For LaScB2O6 (R-3), the strain along [11-20] under uniaxial stress is varied until the transverse strain reaches −0.62 %, within 0.06 %. Each value comes from SCAN in VASP 6.6.1. Settings available for runs: -1.5, -0.75, +0.75 and +1.5 %. Intermediate values are not covered.

A first run at −0.75 % yields 0.31 %. The value so far is too high. Since a crystal that is stretched in one direction usually shrinks across it, the next setting is +1.5 %, which gives −0.60 %. This matches the target of −0.62 % within tolerance. The search stops after two runs.